# Adjusting the density of CuAg5Sn2 (Pm) by biaxial strain in the (001) plane

Using r2SCAN in the unnamed code, we look for the biaxial strain in the (001) plane at which CuAg5Sn2 (Pm) reaches a density of 9.60 g/cm³, allowing a deviation of 0.01 g/cm³. Runs exist for 0, +0.8, +1.6 and +2.4 % and for no other settings, so the question has to be answered on this grid.

Our first run is at 0 %. It gives 9.65 g/cm³. Our current result is too high. We know from physics that stretching a crystal usually lowers its density. This points to +1.6 % as the next setting, and the calculation gives 9.55 g/cm³. A straight line through the last two runs reaches the target at about +0.80 %. The nearest setting available is +0.8 %, which gives 9.60 g/cm³. This result is close enough to the target of 9.60 g/cm³, and the search stops after three runs.